# Finding the strain along [1-100] under uniaxial stress that sets the maximum zone-centre phonon frequency without LO shift of SrGa2 (P6/mmm)

This search looks for the strain along [1-100] under uniaxial stress at which the maximum zone-centre phonon frequency without LO shift of SrGa2 (P6/mmm) comes to 227 cm⁻¹, within 1 cm⁻¹. Each run uses PBEsol in VASP. Only the values -0.8, 0, +0.8 and +1.6 % can be sampled in the calculations.

The starting point is +0.8 %. It gives 223 cm⁻¹. The value is too low. A second run, at +1.6 %, is needed to see which way to go. It gives 222 cm⁻¹. The last change moved the value away from the target. At 0 %, on the other side, the result is 225 cm⁻¹. From a straight line through the last two points, the target lies at about -1.07 %. The run at -0.8 % gives 230 cm⁻¹. We found no setting that fits. -0.8 % and 0 % are neighbouring settings, and their results bracket the target of 227 cm⁻¹. Both fall outside the tolerance. 0 % gives the closest value, 225 cm⁻¹. A straight line between the two results meets the target at about -0.32 %.